At which biaxial strain in the (0001) plane does the minimum direct gap of La2SnPbO6 (R-3) reach 2.957 eV, within 0.010 eV? This is answered by calculations with PBEsol in VASP. The admissible settings are -1, 0, +1 and +2 %, and no values between them are computed.

Starting at 0 %, the calculation gives 2.857 eV.

The value is below the target. Since a single point gives no direction, a second run follows at +2 %. It gives 2.680 eV.

The last two results, joined by a straight line, meet the target at about -1.1 %. At -1 %, the available setting closest to this, the result is 2.953 eV.

The result lies within the tolerance of the target value, and the search stops after three runs.